### Finding the strain along a shortest lattice vector under uniaxial stress at which Ti2SeS3 (single layer) has the desired ionisation energy

The aim is to find the strain along a shortest lattice vector under uniaxial stress at which the ionisation energy of Ti2SeS3 (single layer) comes to 6.237 eV, within 0.020 eV. Calculations with LDA in GPAW 26.7.0 are used for this. The available settings are limited to -2, -1, 0, +1 and +2 %, and no runs can be made at other values.

Starting at 0 %, the result is 6.334 eV. The result exceeds the target. To find which way to go, a further run is made at +1 %, which gives 6.433 eV. By a linear estimate from the last two runs, the target lies near −1.0 %. The closest available setting, −1 %, gives 6.230 eV. Since this is within the tolerance, the search is closed, having taken three runs in total.